At what biaxial strain in the (001) plane does the strain normal to the plane of TiCrCN (Cm) reach -1.676 %, to within 0.200 %? We answer this with calculations using MACE-MPA-0 in MACE. Only the settings -2.4, -1.2, +1.2 and +2.4 % can be computed. Intermediate values are not available.

We begin at -2.4 % and obtain 1.995 %. As the current value is too high and a crystal that is stretched in a plane usually gets thinner across it, the search moves to -1.2 %. This gives 0.965 %.

Drawing a straight line through the two most recent results, we expect the target near +1.9 %. We therefore run at +2.4 %, the closest setting to hand, and obtain -1.769 %. This lies within the tolerance, so we are finished after three runs.